We search for the biaxial strain in the (0001) plane that brings the band gap of AlGaO3 (R3c) to 5.89 eV within 0.02 eV, using HSE06@PBE in GPAW 26.7.0. We take the crystal structures as relaxed with LDA and do not relax them again. Runs are available at -1, -0.5, 0, +0.5 and +1 % and at no other setting.

A first calculation at 0 % gives 6.00 eV. Too high so far. Lacking a direction from a single run, we calculate at +0.5 % and obtain 5.90 eV. This is within the tolerance, so the search ends.